We have 12 crystals that contain silver and want one whose density is 9.075 g/cm³, give or take 0.300 g/cm³. The density is calculated with GPAW at the PW91 level, one crystal at a time. For every candidate we already know the mean atomic mass, as shown in the following table.

\begin{tabular}{lrr}
\hline
candidate & structure & mean atomic mass (u) \\
\hline
MgAg & CsCl type & 66.09 \\
K5AgSe3 & P-62m & 60.03 \\
CuAgPt & P3m1 & 122.17 \\
AlNiAg & I4mm & 64.52 \\
BaAgF3 & cubic perovskite & 60.44 \\
K5AgTe3 & P-62m & 76.24 \\
Cu2AgSn & F-43m & 88.42 \\
AgPd & P4/mmm & 107.15 \\
Ag2S & Pn-3m & 82.60 \\
Sr2InAgO4 & P4/mmm & 57.74 \\
Ba2LiAgF6 & Fm-3m & 50.35 \\
ZnAg & CsCl type & 86.62 \\
\hline
\end{tabular}

Among crystals that contain silver, a higher mean atomic mass has mostly gone with a higher density in earlier results, and this helps us decide what to try next. Our first calculation is for CuAgPt, and it gives 13.371 g/cm³. Since the value is too high, we look for a lower mean atomic mass. ZnAg has 86.62 u, and its result is 8.952 g/cm³. This lies within the tolerance, so we have found our crystal after two runs.